Among 11 crystals that contain silver, one was sought whose bulk modulus came to 65.44 GPa, to within 4.00 GPa. The candidates were calculated one by one with PET-OMat-S, using UPET.

Previous calculations supplied the formation energy of all candidates, which are set out in the following table.

| candidate | structure | formation energy (eV/atom) |
|---|---|---|
| Ag2Pt2WMo3 | Pmm2 | 0.15 |
| Al2CuAg2 | C2/m | -0.07 |
| Co2Cu2Ag | R-3m | 0.16 |
| Li2AgSn | Heusler | -0.32 |
| NiCu2Ag3Sn2 | Pmm2 | 0.04 |
| CeAg2As2 | P-3m1 | -0.61 |
| Ca3Ag3AsP2 | P3 | -0.77 |
| CuAg5Sn2 | Pm | 0.01 |
| Cd3CoNi3Ag | P4mm | 0.20 |
| Sr2AgAuAs2 | P-6m2 | -0.86 |
| Cu2AgSn | Ama2 | 0.05 |

Among crystals that contain silver, a higher formation energy had mostly gone with a higher bulk modulus in earlier results. The choice of candidates followed this trend.

1. For CuAg5Sn2, the first candidate, the bulk modulus was 74.91 GPa.
2. The value lay above the target. The next candidate therefore had a lower formation energy: Al2CuAg2, with -0.07 eV/atom, which gave 95.37 GPa.
3. With Al2CuAg2, the search moved away from the target, contrary to the rule of thumb. The formation energy clearly did not account for everything, and the search continued. Since the result was too high, the search moved to CeAg2As2, a crystal with a lower formation energy of -0.61 eV/atom. Its value was 75.19 GPa.
4. As the value was above the target, Ca3Ag3AsP2 was calculated next, having a lower formation energy, -0.77 eV/atom. It gave 63.75 GPa.

This crystal was therefore the one sought, and the search ended after four runs.